At which biaxial strain in the (110) plane does In8As7P (I-42m) have a density of 5.179 g/cm³, to within 0.007 g/cm³? We address this with MACE-MPA-0 calculations in MACE 0.3.16. Runs were possible only at the settings -0.75, 0, +0.75 and +1.5 %.

We begin at 0 %. The result is 5.226 g/cm³.

The result so far is too high. It is known that stretching a crystal usually lowers its density. The next run therefore uses +1.5 %. It gives 5.133 g/cm³.

A linear estimate from the last two points puts the target near +0.76 %. We run at +0.75 %, the closest setting available. The result is 5.179 g/cm³.

The result is within the tolerance. No further runs are needed.